# Screening crystals of three elements by effective hole mass

This search goes through 10 crystals of three elements to find one with an effective hole mass of 0.43 mₑ within 0.10 mₑ. Candidates are calculated one by one using PBE in GPAW. Structure relaxation was done beforehand, using PBEsol.

We start from the minimum direct gap of each candidate, which earlier calculations provide. The table shows the values.

```
candidate  structure  minimum direct gap (eV)
CaZnSe2         P3m1                    1.472
Sc5AlN6        P-6m2                    1.474
Zn3CdO4           Pm                    0.356
SrSb2O6        P-31m                    3.351
YTaO4          I-4m2                    3.106
NaH2N           Fddd                    2.014
Tl2SnSe3         P-1                    0.736
Al2GaSb3       I-4m2                    0.766
Y2GaN3          P3m1                    1.049
Ga3AsP2        I-4m2                    1.410
```

The choice is guided by what earlier results show for crystals of three elements: where the minimum direct gap is larger, the effective hole mass is mostly larger as well.

The first candidate is Zn3CdO4, and its effective hole mass comes out as 0.27 mₑ. That is too low, so we move to a crystal with a larger minimum direct gap: Tl2SnSe3, at 0.736 eV. It gives 0.33 mₑ. This crystal meets the target of 0.43 mₑ within the tolerance, so we stop after two runs.